Calculations with LDA in CP2K are used to determine the biaxial strain in the (0001) plane at which the band gap of Al2O3 (R-3c) comes to 5.87 eV, within a tolerance of 0.04 eV. For this question we are restricted to runs at 0, +0.8, +1.6 and +2.4 %.

The first run, at 0 %, gives 6.39 eV. With the first setting at the end of the range giving a value that is too high, there is only one direction left in which to look. The search therefore continues with +0.8 %, which yields 6.13 eV. The linear estimate based on the two most recent runs is about +1.60 %. Since +1.6 % is the nearest setting available, we calculate there and find 5.88 eV. This lies within the tolerance of the target, so the search ends here.